## Selection by density within a set of crystals of space group Pm-3n

We sought to identify which of 15 crystals of space group Pm-3n has a density of 7.2 g/cm³, to within 0.4 g/cm³, by calculating the density of one candidate at a time with PBE in VASP. The following table gives the known mean atomic mass of each candidate.

| candidate | mean atomic mass (u) |
|---|---|
| Tl | 204.4 |
| Te | 127.6 |
| K | 39.1 |
| CsBe3S3 | 36.6 |
| Sm3Ta | 158.0 |
| Y | 88.9 |
| Cs3H | 99.9 |
| Pd | 106.4 |
| Mn | 54.9 |
| VS3 | 36.8 |
| P3C | 26.2 |
| Ir | 192.2 |
| Mg | 24.3 |
| Sb | 121.8 |
| Mo | 96.0 |

Among crystals of space group Pm-3n, earlier results show that a higher mean atomic mass generally goes with a higher density. This trend guided the choice of candidates.

CsBe3S3 was calculated first, with a density of 3.5 g/cm³.

To raise the value, a candidate with a higher mean atomic mass was selected. Y, with 88.9 u, gave 4.4 g/cm³.

With the result below the target, the search moved to Sb, whose mean atomic mass is higher at 121.8 u, and obtained 7.2 g/cm³.

This crystal thus satisfies the target of 7.2 g/cm³ and concludes the search.